The target is a band gap of 2.88 eV for LiYO2 (P2_1/c), within 0.01 eV. I varied the thickness of a film with (010) faces and calculated each setting with PBEsol in VASP. The runs are limited to 6.1, 9.1, 12.2 and 15.2 Å.

At 15.2 Å, the first result is 3.06 eV. My first run sat at the very end of the available settings. Its value came out too high. So the search can only move in one direction. I ran 9.1 Å next. The result is 3.01 eV.

The direction was right, the distance too short. The next run, at 6.1 Å, gives 2.88 eV. That is close enough to the target of 2.88 eV, and I stopped there.

This table gives each run in the order I made it.

```
thickness (Å)	band gap (eV)
15.2	3.06
9.1	3.01
6.1	2.88
```